Below, the biaxial strain in the (010) plane is varied for TiO2 (P2_1/c) until its band gap lies within 0.01 eV of 2.17 eV. The calculations were done in VASP with revPBE. The crystal structures were relaxed beforehand with a different method, PBEsol. Calculations are available only at the following settings: -1.5, -1, -0.5 and 0 %.

The search begins with a run at 0 %. The result is 2.26 eV. With the first run at the edge of the range and its value too high, there is just one direction left. We continue with -1 % and obtain 2.17 eV. This meets the target within the tolerance. In total the search took two runs.